**Candidates among crystals that contain selenium for a required volume per atom**

The question is which of 10 crystals that contain selenium has a volume per atom of 23.78 Å³, within 0.30 Å³. Candidates were calculated one after another with LDA using CP2K.

The candidates are listed below together with their known mean atomic mass.

```
candidate     structure  mean atomic mass (u)
Bi4SeS             P3m1                157.83
CrSe2          P6_3/mmc                 69.98
TiSiSe2            Pmm2                 58.47
Al2Ag2SeS3           C2                 55.61
Al2SeS             P3m1                 41.25
Mo2TeSe2S           R3m                 84.92
GaAgSeS             R3m                 72.16
ZrTeSe            P-3m1                 99.27
Pb3SeS2          I4/mmm                127.45
In2Sb2Te3Se3        R3m                109.29
```

For crystals that contain selenium, earlier results indicate that the volume per atom is mostly larger where the mean atomic mass is higher. This was taken into account when the candidates were chosen. A value of 28.75 Å³ was obtained for the first candidate, Bi4SeS. A crystal with a lower mean atomic mass was needed after this high value, and In2Sb2Te3Se3, at 109.29 u, was calculated, giving 27.61 Å³. This result is too high, so a candidate with a lower mean atomic mass was taken next: GaAgSeS, with a mean atomic mass of 72.16 u. It gave 19.59 Å³. The two most recent results, joined by a straight line, point to a mean atomic mass of roughly 91.56 u. Mo2TeSe2S, with 84.92 u, is the nearest remaining candidate, and its calculation gave 20.12 Å³. This result is too low, so a candidate with a higher mean atomic mass was taken next: ZrTeSe, with a mean atomic mass of 99.27 u. It gave 26.34 Å³. The search for a crystal with a target of 23.78 Å³ ended without success. It was inferred from the results and from the guiding rule that the mean atomic mass of such a crystal should lie between 84.92 u and 99.27 u. No untried candidate was available in this range, and the closest result recorded was ZrTeSe's, at 26.34 Å³.